We searched 8 crystals that contain oxygen for an effective electron mass of 0.7 mₑ within 0.1 mₑ, running PBEsol in the unnamed plane-wave code on one candidate at a time. Values of minimum direct gap for all candidates were already available from earlier calculations:

| candidate | structure | minimum direct gap (eV) |
|---|---|---|
| Na3LiNb4O12 | C2 | 3.88 |
| SrCaO2 | P-3m1 | 3.28 |
| ZrHf2GeO8 | Amm2 | 2.67 |
| SiGeSn2O8 | P2 | 2.06 |
| AlIn3O6 | R3 | 1.85 |
| KAsO2 | R-3m | 1.71 |
| K2NbSbO6 | Pmm2 | 1.60 |
| Zn2Sn5O7 | C2/m | 0.41 |

We relied on a trend seen earlier for crystals that contain oxygen, where those with a larger minimum direct gap mostly also had a larger effective electron mass. The first candidate was K2NbSbO6, with an effective electron mass of 0.3 mₑ. To bring the value up, we picked SiGeSn2O8, with a larger minimum direct gap of 2.06 eV, and obtained 0.2 mₑ. SiGeSn2O8 did not follow the rule of thumb, and its result moved away from the target. The minimum direct gap was clearly not all that mattered, and we kept going. Since the result was too low, we chose ZrHf2GeO8, with a larger minimum direct gap of 2.67 eV. It gave 0.7 mₑ. That matched the target of 0.7 mₑ, so the search stopped after three runs.